Among 12 crystals that contain gold, which one has a density of 11.1 g/cm³, within 0.2 g/cm³? Calculations with r2SCAN in the unnamed plane-wave code check one candidate at a time. For every candidate, the mean atomic mass is already available:

```
candidate     structure  mean atomic mass (u)
InAuSb2           P-4m2                 138.8
In8AuSb            C222                 123.7
ZnAu2SiSe2S2         C2                  88.7
InAu6Sn           Fm-3m                 176.9
MgAu2SiSe3S          Cm                  89.4
Cu3Au5Sn8          C2/m                 132.8
SrGa2Au3         P6/mmm                 136.3
CaCuAuSn2           P-1                 107.6
Zr3HfIn6Au6       I-42m                 145.2
YAu           CsCl type                 142.9
CdAu          NiAs type                 154.7
LaZnAuBi2          P3m1                 163.8
```

Earlier results for crystals that contain gold help here. In these, the density is mostly higher when the mean atomic mass is higher. First candidate: CdAu. Result: 11.6 g/cm³. The value is too high. A lower mean atomic mass should help, so we try Zr3HfIn6Au6 (145.2 u). It gives 12.1 g/cm³. The rule of thumb did not hold for Zr3HfIn6Au6. Its result moved away from the target. The mean atomic mass is not all that counts. The search goes on. Since the last value exceeds the target, a candidate with a lower mean atomic mass is chosen. SrGa2Au3 (136.3 u) gives 11.0 g/cm³. This crystal matches the target. The search ends.